# A screen of crystals with the half-Heusler structure for a desired linear thermal expansion coefficient at 300 K

Among 10 crystals with the half-Heusler structure, the search is for a crystal with a linear thermal expansion coefficient at 300 K of 8.8 ×10⁻⁶/K, within 0.5 ×10⁻⁶/K, and the candidates are taken one by one and calculated with PET-OMAD-S using UPET.

The formation energy of each candidate, known from earlier calculations, is listed in the following table.

```
candidate,formation energy (eV/atom)
ZrPdGe,-0.8232
YPtSb,-1.2344
ZrPtGe,-1.0360
LiGaGe,-0.2918
LiInSn,-0.2444
HfPdPb,-0.4732
CaAuAs,-0.7134
ZrPdSi,-0.8109
LiAlGe,-0.2977
LiMgN,-0.7177
```

Among crystals with the half-Heusler structure, a higher formation energy has mostly gone together with a larger linear thermal expansion coefficient at 300 K in earlier results, which provides a guide for the search. For the first candidate, LiMgN, the result is 13.3 ×10⁻⁶/K. With the value too high, the next choice is ZrPtGe, which has a lower formation energy of -1.0360 eV/atom and gives 6.6 ×10⁻⁶/K. The last two results, joined by a straight line, point to a formation energy of about -0.9315 eV/atom. The search therefore continues with ZrPdGe, whose formation energy of -0.8232 eV/atom is the closest among those left, and obtains 7.6 ×10⁻⁶/K. The result is too low, so a candidate with a higher formation energy is needed, and ZrPdSi, at -0.8109 eV/atom, gives 9.1 ×10⁻⁶/K. The search therefore ends with this crystal, which matches the target of 8.8 ×10⁻⁶/K after four runs.